### Selection of a crystal with a given minimum direct gap from crystals of space group P2

Objective: identify which of 11 crystals of space group P2 has a minimum direct gap of 0.5 eV, within 0.1 eV. The minimum direct gap is calculated for one candidate at a time with PBE in GPAW 26.7.0.

Earlier calculations give the following values of formation energy for the candidates.

```
candidate,formation energy (eV/atom)
ZrSiGeO6,-2.4834
LuYTa2O8,-3.2212
LuScTa2O8,-3.1781
SiSnSe4,-0.2813
Y2TaNbO8,-3.2258
SiGe2PbO8,-1.5437
SiSnCO6,-1.5539
ZrHf2SiO8,-3.1357
ZrSiO4,-2.9636
TiSiSe4,-0.4637
Hf2SiSnO8,-2.6904
```

Selection rule, valid for crystals of space group P2: a higher formation energy mostly indicates a smaller minimum direct gap, according to earlier results.

The first candidate is SiGe2PbO8. Its minimum direct gap is 0.9 eV. Above target. Selecting a higher formation energy: TiSiSe4, formation energy −0.4637 eV/atom, result 0.5 eV. The search is complete: the crystal sought has been identified after two runs.